For ScZn2Al3O8 (R-3m), we look for the biaxial strain in the (0001) plane that brings the density to 4.432 g/cm³, within 0.008 g/cm³. Each setting is calculated with PBEsol, using GPAW. Only the following settings can be run: -0.8, 0, +0.8 and +1.6 %.

We start at 0 % and obtain 4.529 g/cm³.

Current value: too high. Because stretching a crystal usually lowers its density, the search moves toward +1.6 %. Result: 4.429 g/cm³.

That is close enough to the target 4.432 g/cm³, and the search ends after two runs.

For exactly 4.432 g/cm³, interpolation between the runs suggests a setting of about +1.552 %.